Which of 10 crystals that contain sulfur has a minimum direct gap of 2.659 eV, within 0.090 eV, was determined by calculating the minimum direct gap of the candidates one by one with HSE06@PBE in GPAW. The structures used here were obtained from a preceding relaxation with r2SCAN.

For each candidate, the mean atomic mass is already known and is given in the table below.

| candidate | mean atomic mass (u) |
|---|---|
| TlS (I4/mcm) | 118.2 |
| Pb4SeS3 (C2/m) | 125.5 |
| SnS2 (Fd-3m) | 60.9 |
| Zn5SeS4 (Imm2) | 53.4 |
| BaSrSn2S6 (Imm2) | 65.5 |
| NaCSN (R3m) | 20.3 |
| AlInS3 (R-3) | 47.6 |
| Zn2BeHg3S6 (Cm) | 77.8 |
| Zn5PbS6 (P3m1) | 60.5 |
| Zr4Se7S (C2) | 79.1 |

Among crystals that contain sulfur, a higher mean atomic mass has been found in earlier results to go mostly with a smaller minimum direct gap, and the selection was guided accordingly.

The search was started with TlS, giving 1.500 eV. The result lay below the target. Accordingly, a candidate with a lower mean atomic mass was selected, namely Zr4Se7S (79.1 u), which gave 2.636 eV. Since this result lies within the tolerance, the search was concluded with this crystal.